**Finding the biaxial strain in the (100) plane that gives PtSnSe4 (P2/m) a chosen mean nearest-neighbour distance**

For PtSnSe4 (P2/m), we look for the biaxial strain in the (100) plane at which the mean nearest-neighbour distance equals 2.5754 Å within 0.0008 Å. Each run uses rev-vdW-DF2 in VASP. The setting must come from the list -0.5, 0, +0.5 and +1 %, as these are the only values at which a run is possible.

A first calculation at 0 % returns 2.5780 Å.
So far the value is too high. Given that stretching a crystal usually moves its atoms apart, the search turns to −0.5 %, where the calculation yields 2.5739 Å.
No available setting meets the target of 2.5754 Å. It lies between the results for the neighbouring settings −0.5 % and 0 %, but both miss the tolerance. The search reports −0.5 % as the closest, with 2.5739 Å, and a linear interpolation places the target at about −0.32 %.